Search over biaxial strain in the (001) plane for a set in-plane stress in ScTaH2 (Pmmm)

For ScTaH2 (Pmmm), the biaxial strain in the (001) plane is varied until the in-plane stress comes within 0.3 GPa of −2.9 GPa. All runs use PET-OMat-S in UPET 0.3.1. The choice of setting is limited to -1.5, -0.75, +0.75 and +1.5 %.

The first run, at +1.5 %, gives 2.3 GPa.
A value that is too high calls for a change of setting. It is known that more stretching needs more tensile stress. This points to −0.75 %. With −0.75 %, the value is −1.3 GPa.
The next setting comes from a straight line through the last two runs, which gives about −1.75 %. The nearest available choice is −1.5 %. The run there gives −2.8 GPa.
The result meets the target within the tolerance. No further runs are needed.

All runs described above are listed below in the order they were made.

| strain (%) | in-plane stress (GPa) |
|---|---|
| 1.5 | 2.3 |
| −0.75 | −1.3 |
| −1.5 | −2.8 |